# Dependence of the volume per atom of ZnPt (P4/mmm) on pressure

The aim is the pressure giving ZnPt (P4/mmm) a volume per atom of 14.585 Å³, within 0.030 Å³, found by optB88-vdW calculations in CP2K. Values exist only at 0, 2.5, 5 and 7.5 GPa, with no intermediate settings.

Run one, at 0 GPa, gives 14.801 Å³. The value so far is too high. Since pressure lowers the volume per atom, the next run uses 5 GPa, which gives 14.403 Å³.

A linear estimate places the target at about 2.7 GPa. The run at the nearest setting, 2.5 GPa, yields 14.594 Å³. As this lies within the tolerance, no further runs are needed. The search took three runs.